The question addressed is which pressure brings the density of B2SbAs (R3m) to 5.70 g/cm³, within 0.02 g/cm³. Answers are obtained from PET-OMat-S calculations carried out in UPET 0.3.1. Calculations are available only at the following settings: 0, 2, 4 and 8 GPa.

The initial setting is 0 GPa. This gives 5.59 g/cm³. The result up to this point is too low. Given that pressure raises the density, the setting 4 GPa is examined next. It gives 5.78 g/cm³.

A straight line through the last two results reaches the target at about 2.3 GPa. The nearest available setting, 2 GPa, gives 5.69 g/cm³. The result lies within the tolerance, so the search is concluded.